The question is at which biaxial strain in the (0001) plane the maximum zone-centre phonon frequency without LO shift of SiO2 (P6_422) reaches 1111.82 cm⁻¹, within 3.00 cm⁻¹. Calculations with PBE in VASP answer it. The set of accessible settings is limited to 0, +1.5, +3 and +4.5 %.

The first setting is 0 %. It yields 1162.79 cm⁻¹. Step one took the extreme setting. The value came out too high. This leaves settings on a single side. +3 % is chosen next. The result is 1128.45 cm⁻¹. A linear estimate from the last two runs gives about +4.5 %. The closest setting available is +4.5 %. The run there gives 1109.86 cm⁻¹. This value is within the tolerance around the target of 1111.82 cm⁻¹. The search is complete after three runs.